## Searching crystals that contain potassium for a wanted minimum direct gap

Which of 10 crystals that contain potassium has a minimum direct gap of 3.64 eV, within 0.10 eV? We calculate the minimum direct gap for one candidate at a time with PBEsol in VASP.

The mean atomic mass is already known for each candidate and is listed below.

```
candidate     structure  mean atomic mass (u)
K2GaInSe4         I-42m                  72.3
K2Li8TaNbO10         P1                  25.8
KSeCN              Pbcm                  36.0
KNa2ScF6          Fm-3m                  24.4
KMgSb            P6_3mc                  61.7
K5AgS3            P-62m                  44.4
K2Al2Sb2O7        P-3m1                  37.5
KZnAs          P6_3/mmc                  59.8
K2TeI3Cl3           R3m                  77.0
K2PtI6           P4/mnc                 115.0
```

Earlier work on crystals that contain potassium suggests a helpful rule for them: where the mean atomic mass is higher, the minimum direct gap is mostly smaller. This guides the choice.

Starting with K2Li8TaNbO10, the calculation gives 4.10 eV.

With the result above the target, we try K2Al2Sb2O7, whose mean atomic mass of 37.5 u is higher. Its result is 3.55 eV.

That settles it: this is the crystal the search set out to find.